Which thickness of a hydrogen-capped film with (11-20) faces gives SiC (wurtzite) the minimum direct gap I want

This page records a search for the thickness of a hydrogen-capped film with (11-20) faces that brings the minimum direct gap of SiC (wurtzite) to 2.711 eV (tolerance 0.040 eV), using PBEsol in GPAW. The crystal structures were relaxed with PBE before these calculations. The only settings available for runs are 4.6, 6.2, 7.7 and 9.3 Å.

The first run, at 6.2 Å, gives 3.279 eV. The value is above the target. To see which direction lowers it, I ran 4.6 Å next and got 3.551 eV. Moving that way made it worse, so I went to the other side, to 7.7 Å, and got 2.917 eV. Still short of the target in the same direction. At 9.3 Å the result is 2.707 eV. That is close enough to 2.711 eV, so I ended the search here.

The table below lists every run from this page in the order they were done.

| thickness (Å) | minimum direct gap (eV) |
|---|---|
| 6.2 | 3.279 |
| 4.6 | 3.551 |
| 7.7 | 2.917 |
| 9.3 | 2.707 |